This entry determines the biaxial strain in the (100) plane at which TiSi2GeO8 (Immm) attains an effective hole mass of 1.661 mₑ, within a tolerance of 0.020 mₑ. The calculations use LDA and were run in VASP 6.6.1. The crystal structures had previously been relaxed with r2SCAN, and these calculations were made on the relaxed structures. The available settings are restricted to -2, -1, 0, +1 and +2 %, and no intermediate values can be computed.

Starting at −2 %, one obtains 1.348 mₑ. The first run used a setting at one end of the available range, and its result was too low. Only settings on one side therefore remain, and the next run uses −1 %, which gives 1.399 mₑ. The previous step was in the correct direction but insufficient. Continuing to +1 % gives 1.551 mₑ. A linear estimate from the last two results places the target near +2.4 %. The run is therefore made at +2 %, the closest setting available, and yields 1.657 mₑ. This value lies within the tolerance, so no further runs are needed.